Here 12 crystals of two elements are searched for a maximum zone-centre phonon frequency without LO shift of 822.8 cm⁻¹, within 20.0 cm⁻¹, with one candidate at a time calculated by r2SCAN in the unnamed code.

For each candidate, earlier calculations give the bulk modulus shown in the table.

| candidate | bulk modulus (GPa) |
|---|---|
| HfZn3 (Fm-3m) | 111.15 |
| MgB2 (P6/mmm) | 153.31 |
| ScN (zinc blende) | 149.68 |
| Al2Co (I4/mmm) | 158.19 |
| SiSn (R-3m) | 56.14 |
| GaN (wurtzite) | 196.98 |
| NbW (CsCl type) | 243.81 |
| HfB2 (P6/mmm) | 256.90 |
| ZrB2 (P6/mmm) | 243.01 |
| InP (zinc blende) | 68.28 |
| La2O3 (P-3m1) | 122.11 |
| YB2 (P6/mmm) | 167.14 |

Since earlier results for crystals of two elements show a higher bulk modulus mostly going with a higher maximum zone-centre phonon frequency without LO shift, the candidates are chosen accordingly. The search starts with YB2, which gives 603.5 cm⁻¹. Too low a result calls for a higher bulk modulus, and ZrB2, with 243.01 GPa, gives 776.3 cm⁻¹. Next, because the value is too low, comes HfB2, whose bulk modulus of 256.90 GPa is higher. Its result is 814.3 cm⁻¹. The crystal thus meets the target within the tolerance, and the search ended.